The task was to find the pressure that brought the lattice parameter a of AlGaCO (P3m1) to 3.2174 Å, within 0.0050 Å. Each run was a PET-OMat-S calculation done in UPET 0.3.1. We restricted ourselves to 0, 5, 10, 15 and 20 GPa, because no calculations could be carried out at any other setting.

Our first run was at 0 GPa. It gave 3.3284 Å. We were too high at this stage. Since pressure usually shortens the lattice parameters, we moved to 5 GPa, on the side that should correct this. That run gave 3.2936 Å. From the last two points, a straight line gave about 15.9 GPa for the target. The nearest available setting was 15 GPa. It gave 3.2410 Å. The last two runs defined a straight line, which met the target at about 19.5 GPa. We chose 20 GPa as the nearest setting, and it gave 3.2208 Å. That result fell within the tolerance of the target, and we ended the search after four runs.